This search asks which strain along [11-20] under uniaxial stress gives HfS2 (CdI2 type) a band gap of 0.587 eV, to within 0.004 eV. Each step is an LDA calculation in GPAW 26.7.0. Only the settings -1, 0, +1 and +2 % are available for calculation.

We start at +1 % and obtain 0.574 eV. That is too low, and one run does not show which way to go, so we try 0 %. It gives 0.559 eV. A linear estimate places the target around +1.9 %. We take the nearest setting, +2 %, and obtain 0.586 eV. This result lies close enough to the target of 0.587 eV, and the search ends after three runs.